## Thickness of a hydrogen-capped film with (10-10) faces as a means of setting the ionisation energy of GeC (wurtzite)

This page records a search for the thickness of a hydrogen-capped film with (10-10) faces that brings the ionisation energy of GeC (wurtzite) to 4.51 eV (tolerance 0.01 eV), using LDA as implemented in SIESTA. The crystal structures used here had previously been relaxed with PBEsol. Runs can be carried out at 5.6, 8.4, 11.2 and 14 Å and at no other settings.

The search begins at 5.6 Å, where the result is 4.66 eV. The value from the first run, taken at an end of the range, was too high. Since the search cannot go further in that direction, it proceeds to 8.4 Å, where the value is 4.51 eV. This result is close enough to the target, within the stated tolerance, and the search ends at this point.